We want the biaxial strain in the (100) plane at which GaInAsP (Pmm2) has a volume per atom of 24.91 Å³, to within 0.03 Å³, and we find it with PBE calculations in VASP 6.6.1. The possible settings are -1, -0.5, 0, +0.5 and +1 %. Runs at other values are not an option.

The first run, at -0.5 %, gives 24.84 Å³. Physics gives a clear hint here, since stretching a crystal usually gives it more volume. As the value so far is too low, the next step is +0.5 %, which yields 25.19 Å³. The results at -0.5 % and +0.5 % fall on either side of the target, so we try 0 %, between the two. It gives 25.01 Å³. Neither -0.5 % nor 0 % works. These neighbouring settings give results on either side of the target of 24.91 Å³, but both fall outside the tolerance. The best we can do is -0.5 %, which gives 24.84 Å³, while a straight line between the two results crosses the target at about -0.29 %.